Effective electron mass of crystals that contain germanium: selection of a candidate

Among 11 crystals that contain germanium, one with an effective electron mass of 0.53 mₑ within 0.02 mₑ is sought. Each candidate is calculated separately using TPSS in VASP 6.6.1. From earlier calculations, the minimum direct gap of each candidate is known. The values are given in the following table.

```
candidate          structure  minimum direct gap (eV)
SiGeO4                  Imm2                      3.9
ScTaGe2O6               Amm2                      3.2
GeC                      R3m                      2.9
TlGeI3      cubic perovskite                      0.5
RbGeI3      cubic perovskite                      0.6
ZrGeO4                 P-4m2                      1.0
HfTiGe2O6              Fm-3m                      1.8
Mg2GeSn2O8              C2/m                      1.9
Si3GeO8                 Cmmm                      3.8
Si2GeN4                  R3m                      2.7
HfGeO4                  Cmmm                      1.6
```

Earlier results for crystals that contain germanium show that those with a larger minimum direct gap mostly have a larger effective electron mass. This was used to guide the choice. Starting with HfGeO4, the calculated effective electron mass is 0.32 mₑ. Too low a value calls for a larger minimum direct gap. The next candidate, ScTaGe2O6 with 3.2 eV, gives 0.54 mₑ. This is the crystal being searched for, and the search ends after two runs.